Which of 8 arsenic-doped crystals has a substitution energy of 0.552 eV, within 0.080 eV? To answer this, the substitution energy was calculated one candidate at a time using r2SCAN in the unnamed code.

Earlier calculations provide the change in volume per atom of all the candidates, and these values are collected in the following table.

| candidate | crystal structure | defect | change in volume (%) |
|---|---|---|---|
| MgGeP2 | I-42d | As-doped, cell of 32 atoms | 0.68 |
| In2S3 | R-3c | As-doped, cell of 30 atoms | 1.17 |
| TaAl3 | I4/mmm | As-doped, cell of 36 atoms | 0.17 |
| ZnCu2GeS4 | Pmn2_1 | As-doped, cell of 32 atoms | 0.97 |
| Si7Ge | Pm | As-doped, cell of 32 atoms | 0.40 |
| Si | Ia-3 | As-doped, cell of 64 atoms | 0.16 |
| MoN | P6_3/mmc | As-doped, cell of 32 atoms | 1.96 |
| NiSi | Pnma | As-doped, cell of 32 atoms | 1.07 |

Earlier results for arsenic-doped crystals show that those with a larger change in volume per atom mostly also have a higher substitution energy, and this trend was used to guide the choice of candidates. I started with As-doped MoN, and its substitution energy comes out as 3.568 eV. The result is too high, which points to a smaller change in volume per atom. The next candidate is therefore As-doped Si7Ge, with a change in volume per atom of 0.40 %, and it gives 0.533 eV. As this falls within the allowed deviation from 0.552 eV, this crystal is the one that was sought, and the search stopped here.